Finding a crystal with a target work function among films that contain niobium

Among 10 films that contain niobium, which has a work function of 4.425 eV, within 0.040 eV? To find out, we calculated the work function of one candidate at a time with PBEsol in Quantum ESPRESSO 7.5.

From earlier calculations, the mean nearest-neighbour distance of each candidate is known. We list these values here.

```
candidate,crystal structure,film,mean nearest-neighbour distance (Å)
TaNb2N3(010),Amm2,4.4 Å,2.0996
TaNbN2(100),Imm2,8.8 Å,2.1384
Zr2Ti2NbN5(100),C2/m,17.9 Å,2.0912
Nb4N3(100),I4/mmm,8.7 Å,2.1185
TiNbCN(110),P4/mmm,4.3 Å,2.0751
Ti2NbN3(001),Immm,4.5 Å,2.0675
Nb2C(100),Pnma,10.9 Å,2.1370
NbN(10-10),NiAs type,5.1 Å,2.1170
Nb2CN(100),Imm2,8.9 Å,2.1365
Nb3Te4(0001),P6_3/m,7.2 Å,2.6997
```

Earlier results for films that contain niobium show that those with a larger mean nearest-neighbour distance mostly have a larger work function. We use this to guide the choice of candidates. For the first candidate, TiNbCN(110), the calculation yields a work function of 3.127 eV. This is below the target, so we turned to Nb3Te4(0001), whose mean nearest-neighbour distance of 2.6997 Å is larger. Its result is 4.406 eV. This crystal is the one we were looking for, and the search ends here.